Objective: the strain along [0001] under uniaxial stress at which BN (wurtzite) has a maximum zone-centre phonon frequency without LO shift of 1147.1 cm⁻¹, to within 3.0 cm⁻¹. Method: LDA as implemented in VASP. Calculations are available only at the following settings: -3, -1.5, 0, +1.5 and +3 %.

The first setting, -3 %, yields 1162.0 cm⁻¹.
An extreme setting was tried first. Its result was too high, which leaves only the settings on one side of it. Of these, -1.5 % is run next and gives 1145.3 cm⁻¹.
With this result inside the tolerance, the search concludes after two runs.